We ask at which biaxial strain in the (001) plane the mean nearest-neighbour distance of Mg4SiSnO8 (F-43m) reaches 1.842 Å, within 0.001 Å. Rigid-ion Morse calculations in LAMMPS answer this. Calculations are available only at -2.4, -1.6, -0.8 and 0 %.

We start at 0 %. This gives 1.850 Å. Because stretching a crystal usually moves its atoms apart, a result that is too high points to -0.8 %. That setting gives 1.847 Å. A linear estimate from the last two runs gives about -2.13 %. We run at -2.4 %, the closest setting, and obtain 1.839 Å. Drawing a straight line through the last two results points to about -1.80 %. At the nearest setting, -1.6 %, the result is 1.843 Å. This value is close enough to 1.842 Å. The search is complete after four runs.